We ask which of 10 crystals that contain bismuth has a band gap of 0.5 eV, within 0.1 eV. We compute the band gap for one candidate at a time with optB88-vdW in CP2K. Before computing these properties, we relaxed each structure with PBE+D3(BJ). For guidance, the known mean atomic mass of each candidate appears below.

```json
[
  {"candidate": "YBiTeO2 (I4mm)", "mean atomic mass (u)": 91.5},
  {"candidate": "PbBi6Te10 (R-3m)", "mean atomic mass (u)": 161.0},
  {"candidate": "Bi3SbTe5Se (Pm)", "mean atomic mass (u)": 146.6},
  {"candidate": "Nb2PbBi2O9 (I4/mmm)", "mean atomic mass (u)": 68.2},
  {"candidate": "BiSbTe2Se (R3m)", "mean atomic mass (u)": 133.0},
  {"candidate": "Bi2SeO5 (Aem2)", "mean atomic mass (u)": 72.1},
  {"candidate": "TaBiC2 (P3m1)", "mean atomic mass (u)": 103.5},
  {"candidate": "Bi2Sb2Te4SeS (Cm)", "mean atomic mass (u)": 128.3},
  {"candidate": "BiSb3Te3Se3 (R3m)", "mean atomic mass (u)": 119.4},
  {"candidate": "BiSbS3 (P2_1/m)", "mean atomic mass (u)": 85.4}
]
```

The choice of candidates follows a trend in earlier results for crystals that contain bismuth. There, a higher mean atomic mass mostly comes with a smaller band gap.

We start with BiSb3Te3Se3, which gives 0.3 eV.

This falls short of the target. The next candidate has a lower mean atomic mass. We choose TaBiC2, with 103.5 u, which yields 0.0 eV.

Against the rule of thumb, TaBiC2 increases the distance to the target. The mean atomic mass is thus not all that counts. Since the value is below the target, we try BiSbS3, with a lower mean atomic mass of 85.4 u. This gives 0.5 eV.

This lies within the tolerance, so this crystal is the one looked for.